This memo describes a search for the biaxial strain in the (0001) plane at which SrHgO2 (R-3m) has a volume per atom of 19.679 Å³, with a tolerance of 0.040 Å³. The calculations use PBEsol in Quantum ESPRESSO. Only the following settings can be evaluated: -1.5, -0.75, 0, +0.75 and +1.5 %.

An initial run is made at 0 % and gives 19.885 Å³. At this stage the result is too high. It is known that stretching a crystal usually gives it more volume. The search therefore moves to -0.75 %, where the value is 19.667 Å³.

This satisfies the tolerance, and the search is concluded. For reference, interpolation between the runs gives about -0.709 % as the setting for exactly 19.679 Å³.